The goal is a crystal with a maximum zone-centre phonon frequency without LO shift of 334.44 cm⁻¹, within 20.00 cm⁻¹, from among 10 crystals of two elements. Each candidate is computed separately using PBEsol in VASP. For all candidates, the mean atomic mass is known in advance. The values are as follows.

```
candidate,structure,mean atomic mass (u)
LiPt5,P6/mmm,163.7
NbAu3,P4/mmm,171.0
Hf3Ge,Pm-3n,152.0
FeAs4,C2/c,71.1
Cu3N,ReO3 type,51.2
CaTl,CsCl type,122.2
NaTl3,Cu3Au type,159.0
NbH2,fluorite,31.6
Nb3Cu,Cmmm,85.6
Ga2Se3,R-3c,75.3
```

In earlier results for crystals of two elements, the mean atomic mass and the maximum zone-centre phonon frequency without LO shift mostly move in opposite directions: a higher mean atomic mass comes with a lower maximum zone-centre phonon frequency without LO shift. The search uses this.

Starting with Nb3Cu, the result is 231.64 cm⁻¹.

A value below the target calls for a lower mean atomic mass. The choice is Ga2Se3, whose mean atomic mass is 75.3 u, and its result is 221.92 cm⁻¹.

The rule of thumb fails for Ga2Se3, whose result moved away from the target. The mean atomic mass is therefore only a partial guide, and the search continues. A value below the target calls for a lower mean atomic mass. The choice is FeAs4, whose mean atomic mass is 71.1 u, and its result is 322.04 cm⁻¹.

The target was 334.44 cm⁻¹. This crystal meets it within the tolerance, so the search stops here.